## Picking a crystal by mean nearest-neighbour distance from crystals that contain cadmium

Aim: find which of 9 crystals that contain cadmium reaches a mean nearest-neighbour distance of 2.117 Å, give or take 0.030 Å. Method PBE, program VASP 6.6.1, one crystal at a time.

The mean atomic mass of each candidate, known before the search:

| candidate | mean atomic mass (u) |
|---|---|
| MgCd3Se4 (P-43m) | 84.68 |
| Mg8ZnCdO10 (C2/m) | 26.61 |
| CaZn2Cd3O6 (P3m1) | 50.34 |
| ZnCdHgS3 (P3m1) | 79.09 |
| In2CdTe4 (Ama2) | 121.78 |
| ScCdAg2 (Heusler) | 93.28 |
| Zn4CdTe2S3 (R3m) | 72.53 |
| CdZnS2 (P6_3mc) | 60.48 |
| CdFe2Hg (Heusler) | 106.17 |

In earlier results for crystals that contain cadmium, mean atomic masses and mean nearest-neighbour distances mostly rise together, a higher mean atomic mass with a larger mean nearest-neighbour distance. That guides which candidate I try.

1. I start with CdZnS2: 2.411 Å.
2. Too high. I switch to a lower mean atomic mass, choosing Mg8ZnCdO10 at 26.61 u: 2.103 Å.

This is the crystal I was looking for, and the search ends after two runs.